At which strain along [100] under uniaxial stress does the uniaxial stress of Ni8W (I4/mmm) reach 2.828 GPa, to within 0.600 GPa? Calculations with N12 in VASP answer the question. The available runs cover -2.4, -1.2, +1.2 and +2.4 % and nothing in between.

The first run, at -2.4 %, gives -7.082 GPa. So far the result is too low, and more stretching needs more tensile stress. That points the search toward -1.2 %, where the value becomes -3.264 GPa. A linear estimate based on the last two runs lands at about +0.7 %, so the next run uses +1.2 %, the nearest available setting. It gives 2.783 GPa. This lies close enough to the target to end the search.